# Finding the strain along [11-20] under uniaxial stress that gives Al3Sb2As (P3m1) a chosen density

For Al3Sb2As (P3m1), which strain along [11-20] under uniaxial stress gives a density of 4.02 g/cm³, within 0.01 g/cm³? We answer this with calculations in VASP 6.6.1, using PBE. A run may be requested at -3, -1.5, 0, +1.5 and +3 %, but not at any other setting.

A first calculation at 0 % yields 3.96 g/cm³. The value so far is too low. Since stretching a crystal usually lowers its density, the next setting to try is -1.5 %, which gives 3.99 g/cm³. A straight line through the last two runs reaches the target at about -3.0 %. The nearest available setting is -3 %, which gives 4.02 g/cm³. Since this is close enough to 4.02 g/cm³, the search ends at this point.